The aim is to find the share of Sc replaced by In at which the lattice parameter c of Sc5AlN6 (P2/m) equals 7.9364 Å to within 0.0100 Å. I use PET-OMat-S+D3(BJ) calculations carried out with UPET. Calculations were feasible at 0, 40, 60, 80 and 100 % and at no other setting.

At 0 %, the first calculation yields 7.6439 Å. I began at an extreme of the setting range and obtained a value below the target. That left settings on one side only, and I continued with 40 %, which yielded 7.7706 Å.

A straight line through the last two runs reaches the target at about 92 %. The nearest available setting is 100 %, which gives 7.9422 Å. This matches the target of 7.9364 Å within the tolerance, so I stopped the search after three runs.